## Matching the strain normal to the plane of Nb2SiC (P4/mmm) to a target through the biaxial strain in the (001) plane

We searched for the biaxial strain in the (001) plane that brings the strain normal to the plane of Nb2SiC (P4/mmm) to 0.660 % within 0.060 %, using PBEsol in SIESTA. The possible settings are -2, -1, +1 and +2 %, and no others.

The run at +2 % comes first and gives -0.613 %.

With the value too low and given that a crystal that is stretched in a plane usually gets thinner across it, the search continues at +1 %: -0.321 %.

From a straight line through the last two runs, the estimate is -2.4 %. The run at -2 %, nearest to it, gives 0.680 %.

The target, 0.660 %, is met within tolerance, and the search ends.